**Finding the strain along [100] under uniaxial stress that gives TaW (Cmmm) a chosen mean nearest-neighbour distance**

Here we look for the strain along [100] under uniaxial stress at which the mean nearest-neighbour distance of TaW (Cmmm) equals 2.7737 Å, within 0.0009 Å, based on PBEsol calculations in CP2K 2026.2. Runs are available only at the following settings: -3, -1.5, 0, +1.5 and +3 %.

The first run, at 0 %, gives 2.7673 Å. Going to +1.5 % is the natural next step, because the value is too low and stretching a crystal usually moves its atoms apart. The run at +1.5 % gives 2.7707 Å.

A straight line through the last two runs reaches the target at about +2.8 %. The nearest available setting is +3 %, which gives 2.7754 Å. Between +1.5 % and +3 % there is no available setting, and neither of them comes within the tolerance of the target. The target, 2.7737 Å, still lies between their two results. The closer of the pair is +3 %, at 2.7754 Å, and a straight-line estimate places the target at about +2.5 %.

Each run described above appears in the table below, in the order in which it was carried out.

```
strain (%)  mean nearest-neighbour distance (Å)
0                                        2.7673
1.5                                      2.7707
3                                        2.7754
```